Calculations with PET-MAD-S 1.6 in UPET were used to find at which strain along [010] under uniaxial stress the mean nearest-neighbour distance of HfTi3O8 (C2/m) came to 1.9512 Å, within 0.0020 Å. No runs were possible at settings other than -3, -1.5, 0, +1.5 and +3 %.

At +1.5 %, the first result was 1.9723 Å. The last value was too high. The next setting, −1.5 %, was taken from the side indicated by the fact that stretching a crystal usually moves its atoms apart, and the run gave 1.9513 Å. The result matched the target of 1.9512 Å within the tolerance, and no further runs were made.